The question is which of 14 films that contain calcium has an ionisation energy of 5.68 eV, to within 0.20 eV. We answer it with HSE06@PBE calculations in GPAW, one candidate at a time. The structures come from a prior relaxation with r2SCAN. The following table gives the band gap of each candidate as obtained in earlier calculations.

| candidate | crystal structure | film | band gap (eV) |
|---|---|---|---|
| CaZnBiF(100) | P4/nmm | 8.4 Å | 0.551 |
| Ca2BrN(11-20) | R-3m | 3.7 Å | 1.967 |
| CaF2(111) | fluorite | 18.8 Å | 8.796 |
| Ca2Si(111) | antifluorite | 8.3 Å | 1.366 |
| SrCaZn4P4(010) | C2/m | 6.0 Å | 1.547 |
| CaH2(010) | Pnma | 8.9 Å | 4.222 |
| Ca2PbO4(010) | Pbam | 9.7 Å | 2.920 |
| CaLi2SiO4(100) | I-42m | 7.6 Å | 5.373 |
| CaLiN(010) | Pnma | 3.6 Å | 1.066 |
| CaBrCl(110) | P2/m | 14.2 Å | 5.892 |
| CaBe2As2(11-20) | P-3m1 | 7.7 Å | 2.103 |
| CaC2(110) | I4/mmm | 8.1 Å | 2.904 |
| CaZn2P2(10-11) | P-3m1 | 6.1 Å | 1.756 |
| CaClF(11-20) | P6_3/mmc | 9.8 Å | 6.376 |

The choice follows a trend from earlier results for films that contain calcium: those with a larger band gap mostly show a higher ionisation energy.

Starting with CaBe2As2(11-20), we find an ionisation energy of 4.42 eV.

Since the result is too low, the next candidate has a larger band gap. For Ca2PbO4(010) (2.920 eV), we obtain 6.19 eV.

The last two results place the target at a band gap of about 2.685 eV on a straight line. Nearest among the remaining crystals is CaC2(110) (2.904 eV), which gave 5.80 eV.

This crystal meets the requirement, and no further candidates need checking.